Among 13 crystals of space group P6_3/mmc, which has an elastic constant C11 of 118 GPa, within 20 GPa? We calculate the elastic constant C11 for one candidate after another with r2SCAN+rVV10 in the unnamed plane-wave code. Values of mean nearest-neighbour distance for the candidates, known from earlier calculations, are given in the table.

```
candidate  mean nearest-neighbour distance (Å)
MoB2                                      1.93
InTe                                      2.81
Ba3BPO3                                   2.14
WB2                                       1.93
BP                                        1.85
MoSe2                                     2.53
InSe                                      2.64
GaP                                       2.24
TaB2                                      1.95
MoTe2                                     2.72
WSe2                                      2.53
Pb3BPO3                                   2.03
WTe2                                      2.72
```

In earlier results for crystals of space group P6_3/mmc, crystals with a larger mean nearest-neighbour distance mostly have a lower elastic constant C11. This rule, which applies to crystals of space group P6_3/mmc, directs the search.

We begin with InTe and obtain 56 GPa. The result falls short of the target. We therefore choose MoTe2, whose mean nearest-neighbour distance is smaller (2.72 Å), and obtain 129 GPa. The result meets the target of 118 GPa, so this is the crystal that was looked for.